Finding the biaxial strain in the (001) plane at which MnFeNi2P2 (Pmn2_1) reaches a chosen maximum atomic spin moment

Our question concerns MnFeNi2P2 (Pmn2_1): for which biaxial strain in the (001) plane is its maximum atomic spin moment equal to 2.010 μB, within a tolerance of 0.008 μB? We answer it by calculation, using VASP with PBEsol. The available settings are limited to -1, 0, +1 and +2 %, and the answer must be sought among these.

To begin with, we try 0 %, and the result is 1.884 μB. The result falls short of the target. With only one point, the right direction is unknown, so a second calculation follows at +2 %. It gives 2.005 μB. Since this value is close enough to the target of 2.010 μB, the search is complete. It took two runs.